# Searching crystals that contain nitrogen for a target Debye temperature

This page records a search among 11 crystals that contain nitrogen for a Debye temperature of 487.76 K (tolerance 10.00 K). Calculations were done one by one with PET-OMat-S in UPET.

The table below lists the mean atomic mass of each candidate, which was already known.

| candidate | structure | mean atomic mass (u) |
|---|---|---|
| TaNbN2 | P-3m1 | 75.5 |
| Zr4CN3 | I4/mmm | 52.4 |
| HfTiCN | Pm | 63.1 |
| AlIn6As5N2 | Cm | 79.9 |
| GaInAsN | P3m1 | 68.4 |
| Zr3HfN4 | Pm-3m | 63.5 |
| HfTaCrN3 | P3m1 | 75.6 |
| Hf2InN3 | Immm | 85.6 |
| HfNiN2 | I4_1/amd | 66.3 |
| HfTi2CrN4 | Cmmm | 47.8 |
| YScN2 | C2/m | 40.5 |

In earlier results for crystals that contain nitrogen, the Debye temperature is mostly lower when the mean atomic mass is higher. This trend guides the choice. The search starts at HfTiCN, whose Debye temperature is 608.39 K. To bring the value down I chose TaNbN2, with a higher mean atomic mass (75.5 u). It gives 598.78 K. That is too high, so next is a crystal with a higher mean atomic mass: Hf2InN3, with 85.6 u. It gives 404.39 K. A straight line through the last two results puts the target at a mean atomic mass of about 81.3 u. The nearest candidate left is AlIn6As5N2 (79.9 u), and it gives 267.57 K. AlIn6As5N2 did not follow the rule of thumb and moved away from the target, so mean atomic mass alone does not decide it. The search goes on. Since the result is below the target, I picked HfTaCrN3, with a lower mean atomic mass of 75.6 u. Its result is 480.96 K. That matches the target of 487.76 K within the tolerance, so this crystal is the one, found after five runs.